Calculations with HSEsol in the unnamed plane-wave code are used to determine the share of Si replaced by Ge at which Si3N4 (I-43d) reaches a band gap of 5.457 eV, allowing a deviation of 0.100 eV. The geometries were not relaxed anew here, but taken from an earlier relaxation with PBEsol. Calculations are available only at 0, 16.7, 66.7, 83.3 and 100 %, so the answer can be given only in terms of these settings.

The search begins at 100 %, where the calculation yields 3.317 eV. The opening run used a setting at the limit of the range, and its value turned out to be too low. This left only one side of the range open, so the search moved on to 66.7 %, where the value was 4.067 eV. The last two runs, joined by a straight line, suggest that the target lies at about 5 %. The next run therefore uses 0 %, the nearest setting available, and gives 5.399 eV. This lies within the tolerance of the target, and the search therefore ends here.